The search covers 17 crystals that contain indium, with the goal of a longitudinal speed of sound of 3.93 km/s to within 0.10 km/s. Candidates are calculated one by one with SevenNet-l3i5 as implemented in SevenNet. The mean atomic mass of each candidate is already known and is listed in the table below.

\begin{tabular}{lr}
\hline
candidate & mean atomic mass (u) \\
\hline
Al2Ga3InP6 (Pm) & 47.0 \\
In2AsP (Pm) & 83.9 \\
YInN2 (R-3m) & 57.9 \\
ScInSiGeO7 (C2) & 33.9 \\
In5CuSe8 (F-43m) & 90.7 \\
V6AlIn (Pm-3) & 55.9 \\
Ga3In3TeSe5 (Pm) & 89.7 \\
AlGaIn2S6 (P-6m2) & 51.9 \\
Al5InSb2As4 (Pmm2) & 66.1 \\
AlIn3Bi2P2 (R3m) & 106.4 \\
Y3GaInN5 (R3m) & 52.1 \\
Ga2In3As5 (Imm2) & 85.9 \\
La2ScInO6 (C2/m) & 53.4 \\
Sc4AlGa3In2N10 (Cm) & 39.3 \\
In4SbAsP2 (Pmm2) & 89.7 \\
ScInO3 (cubic perovskite) & 41.6 \\
GaInAsN (P3m1) & 68.4 \\
\hline
\end{tabular}

In earlier results for crystals that contain indium, those with a higher mean atomic mass mostly had a lower longitudinal speed of sound. The search relies on this trend when choosing candidates.

Starting with Sc4AlGa3In2N10, the search obtains a longitudinal speed of sound of 7.17 km/s.

Since the result is above the target, a crystal with a higher mean atomic mass is chosen next. This is In5CuSe8, whose mean atomic mass is 90.7 u, and its result is 3.53 km/s.

The last two results, joined by a straight line, indicate a mean atomic mass of about 85.1 u. The next candidate is therefore Ga2In3As5, whose mean atomic mass of 85.9 u is closest, and the calculation gives 4.03 km/s.

Since this result is within the tolerance of the target value, the search among the candidates is complete.